A density of 7.276 g/cm³, within 0.200 g/cm³, was sought among 11 crystals of four elements by calculating one candidate at a time with PET-MAD-S 1.6 in UPET.

The mean atomic mass of each candidate is already known and is listed below.

| candidate | mean atomic mass (u) |
|---|---|
| Rb2AgPO4 (P2_1/m) | 46.7 |
| ZrHfGe2S8 (P422) | 56.0 |
| NaLiSn4Cl10 (I422) | 53.7 |
| Sn2Sb2Te4Se (Cm) | 118.9 |
| Pd2Sb2TeSe (P2_1) | 110.5 |
| HfSiGe2O8 (Cmm2) | 40.0 |
| Ba2LuCu3O6 (P4/mmm) | 61.4 |
| Ti2PtIrSi4 (Pm) | 74.4 |
| LuAgSeS (I4_1md) | 98.5 |
| V3W2MoSi3 (I4mm) | 77.9 |
| Ba2Ag2BiAs (P-6m2) | 129.1 |

Earlier results for crystals of four elements show that those with a higher mean atomic mass mostly have a higher density. This relation was used to guide the choice of candidates. For ZrHfGe2S8, the first candidate, the calculation gave 4.820 g/cm³. As the value fell short of the target, Pd2Sb2TeSe, whose mean atomic mass is higher at 110.5 u, was calculated next and gave 7.977 g/cm³. By a linear estimate from the two latest results, the target corresponds to a mean atomic mass of about 98.4 u. The closest remaining candidate, LuAgSeS at 98.5 u, yielded 7.378 g/cm³. Since the result corresponds to the target of 7.276 g/cm³, this crystal was taken as the one sought.